This page tracks a search for the share of S replaced by Bi that brings the lattice parameter c of SnPb3S4 (P4/mmm) to 11.84 Å within 0.02 Å, with each run done in UPET at the PET-OMAD-S level. Because runs can only be done at 0, 6.25, 12.5 and 25 %, the question has to be settled at one of these settings.

The search begins at 25 %, where the value is 12.09 Å. The first run used the setting at the very end of the range, and its result came out too high. That leaves only the settings on one side of it, so the next run used 12.5 %, which gave 11.91 Å.

The linear estimate from the last two runs is about 7.6 %. The closest setting we can use is 6.25 %, which yields 11.83 Å. This lies within the tolerance of the target, so the search ends here, after three runs.

Below, each run mentioned in the text appears once, in the same order as it was made.

```
share replaced (%),c (Å)
25,12.09
12.5,11.91
6.25,11.83
```